### Screening films that contain indium by surface energy

Search among 13 films that contain indium for a surface energy of 0.476 J/m², within 0.040 J/m². Each candidate is calculated separately with PBEsol, using the unnamed plane-wave code. The following table lists the mean nearest-neighbour distance of each candidate, known from earlier calculations.

| candidate | crystal structure | film | mean nearest-neighbour distance (Å) |
|---|---|---|---|
| Ga5InP6(010) | Cm | 5.8 Å | 2.35 |
| Al2In3As2P3(11-20) | R3m | 6.1 Å | 2.44 |
| InTlBi2(100) | Pmma | 4.8 Å | 3.23 |
| GaInO3(0001) | R-3 | 4.7 Å | 1.99 |
| AlGa3InP5(11-20) | R3m | 3.9 Å | 2.31 |
| GaIn3N4(11-20) | R3m | 8.6 Å | 2.03 |
| InNiAg(100) | I4mm | 7.9 Å | 2.59 |
| InSnBi(100) | I4mm | 9.0 Å | 3.21 |
| Na2In3AgS6(010) | C2/m | 11.3 Å | 2.52 |
| Al2Ga3InSb6(10-10) | P31m | 6.6 Å | 2.65 |
| Li4InAg2Bi(11-20) | R3m | 7.0 Å | 2.70 |
| GaInSbN(11-20) | R3m | 7.7 Å | 2.14 |
| AlGa4InAs6(010) | Cm | 18.2 Å | 2.45 |

Among films that contain indium, a larger mean nearest-neighbour distance has mostly gone with a lower surface energy in earlier results. The search uses this as a guide.

1. For Li4InAg2Bi(11-20), the first candidate, the calculated surface energy is 0.692 J/m².
2. Too high. Next is a crystal with a larger mean nearest-neighbour distance, namely InSnBi(100) (3.21 Å), which gives 0.464 J/m².

This crystal meets the target 0.476 J/m² within the tolerance, so it is the one sought. The search ends after two runs.